Calculations with PET-MAD-S 1.6 in UPET 0.3.1 determine which pressure brings the mean nearest-neighbour distance of Pb2TeSe (R-3m) to 3.119 Å, within 0.004 Å. The available settings are restricted to 0, 0.5, 1 and 2 GPa.

The search starts at 0 GPa, which gives 3.154 Å.

So far the result is too high. It is known that pressure usually brings the atoms closer together. The next setting is therefore 0.5 GPa, and it yields 3.142 Å.

The last two runs define a straight line that meets the target at about 1.46 GPa. At 1 GPa, the nearest setting available, the result is 3.131 Å.

By a linear estimate through the last two points, the target lies at about 1.55 GPa. The next run uses 2 GPa and yields 3.109 Å.

The target of 3.119 Å lies between the results for 1 GPa and 2 GPa, two neighbouring settings, but neither result is within the tolerance. The search ends without a match. The closest result is 3.109 Å, from 2 GPa. A straight line between the two results reaches 3.119 Å at about 1.55 GPa.